At what pressure does the lattice parameter a of HfCoSi (half-Heusler) come to 5.6263 Å, to within 0.0100 Å? I looked for it with PBEsol, run in Quantum ESPRESSO. At the moment the only settings I can compute are 0, 3, 6 and 12 GPa.

At 6 GPa, the first result is 5.6558 Å. Right now the value is too high. Since pressure usually shortens the lattice parameters, I moved to 12 GPa. The value there is 5.6004 Å. Between the neighbouring settings 6 GPa and 12 GPa, the result passes through 5.6263 Å. Neither of them lands within the tolerance, though. 12 GPa comes closest, with 5.6004 Å. If the result changed linearly between them, the target would sit at roughly 9.2 GPa.